For CsLuS2 (R-3m), the share of Lu replaced by La that brings the lattice parameter c to 24.112 Å within 0.007 Å was sought through calculations with r2SCAN in the unnamed plane-wave code. The settings available for the runs are limited to 0, 33.3, 66.7 and 100 %.

The search was begun at 100 %, where 24.242 Å was obtained.

Since the first run, at the outermost setting, gave too high a value, only one direction was left open. Accordingly, 33.3 % was examined next, and 24.174 Å was obtained.

The change was in the correct direction but insufficient. A run at 0 %, further along, gave 24.109 Å.

The target of 24.112 Å was thus met within the tolerance, and no further runs were made.

Between the runs, exactly 24.112 Å is reached by interpolation at about 1.5 %.

In the following table, each run is listed in the order of its execution.

| share replaced (%) | c (Å) |
|---|---|
| 100 | 24.242 |
| 33.3 | 24.174 |
| 0 | 24.109 |